A crystal with a band gap of 0.5 eV, within a tolerance of 0.1 eV, is sought among 11 crystals of space group P3m1. Calculations are performed one crystal at a time, with SCAN in VASP. Prior to these calculations, the structures had been relaxed using PBE. The mean atomic mass of each candidate is already known and is listed below.

| candidate | mean atomic mass (u) |
|---|---|
| GaInSbAs | 95.31 |
| ZrHf2BC2 | 80.51 |
| AlInBiAs | 106.43 |
| La2LuScO6 | 59.37 |
| MgGeN2 | 31.24 |
| AlGaInN3 | 42.26 |
| ZrNbSnS6 | 55.02 |
| Al2Ga3InN6 | 38.50 |
| MnRhBiAs | 110.44 |
| Nb2W3Mo | 138.88 |
| Cd2SeS | 83.96 |

Among crystals of space group P3m1, a higher mean atomic mass has mostly been found together with a smaller band gap in earlier results, and the search is guided accordingly.

The search begins with ZrNbSnS6, giving 0.0 eV. Being below the target, the result points to a lower mean atomic mass. For Al2Ga3InN6 (mean atomic mass 38.50 u), the calculation gave 1.3 eV. Joining the last two results by a straight line, the target corresponds to a mean atomic mass of approximately 48.67 u. The calculation for AlGaInN3, the nearest remaining candidate at 42.26 u, gave 1.1 eV. The range from 42.26 u to 55.02 u is indicated for the mean atomic mass of the wanted crystal by the results so far and by the rule used to guide the search. No untried candidate is found in that range, so the search is closed without a result. The closest value obtained was that of ZrNbSnS6, 0.0 eV.